We look for a minimum direct gap of 2.27 eV, to within 0.10 eV, among 11 crystals of two elements, calculating the candidates one by one with GLLB-SC in GPAW 26.7.0. All structures used here had first been relaxed with rVV10.

The table below lists the known mean atomic mass of each candidate.

\begin{tabular}{lrr}
\hline
candidate & structure & mean atomic mass (u) \\
\hline
WTe2 & P6\_3/mmc & 146.35 \\
MoSe2 & P6\_3/mmc & 84.63 \\
MoTe2 & P6\_3/mmc & 117.05 \\
MoTe2 & R3m & 117.05 \\
PbBr2 & R-3m & 122.34 \\
WTe2 & R3m & 146.35 \\
WSe2 & P6\_3/mmc & 113.93 \\
PbBr2 & CdI2 type & 122.34 \\
SnSe & Pnma & 98.84 \\
BN & P6\_3/mmc & 12.41 \\
MoS2 & P6\_3/mmc & 53.36 \\
\hline
\end{tabular}

For crystals of two elements, earlier results suggest that the minimum direct gap is mostly smaller where the mean atomic mass is higher. We let this guide the search.

Starting with SnSe, we get 1.66 eV.

That is too low, so next comes a crystal with a lower mean atomic mass: MoSe2, whose mean atomic mass is 84.63 u. It gives 1.67 eV.

Too low, so we move to a lower mean atomic mass and try MoS2 (53.36 u). Its result is 1.88 eV.

To bring the result up, we choose BN, whose mean atomic mass is lower at 12.41 u. The calculation gives 6.51 eV.

No untried candidate has a mean atomic mass between 12.41 u and 53.36 u, which is where the results so far and the search rule place the wanted crystal. The search therefore closes here, after four runs, with MoS2's 1.88 eV as the closest result.